## Tuning the density of Fe4Ni (Fmmm) through the share of Fe replaced by W

The task was to set the share of Fe replaced by W so that Fe4Ni (Fmmm) had a density of 17.6 g/cm³, within 0.3 g/cm³. Calculations with PET-OMat-S in UPET answered it. The answer had to come from runs at 0, 12.5, 50, 87.5 and 100 %. Those were the only settings allowed.

At 0 %, the first run gave 8.2 g/cm³. The first run had used the setting at one end of the range. Its result was too low. Only settings on one side were left. The next was 50 %. It gave 14.0 g/cm³. A straight line through the last two runs reached the target at about 81 %. The nearest available setting was 87.5 %. It gave 16.6 g/cm³. We had moved the right way, though not enough. A run at 100 % gave 17.4 g/cm³. That fell within the tolerance. No further run was needed.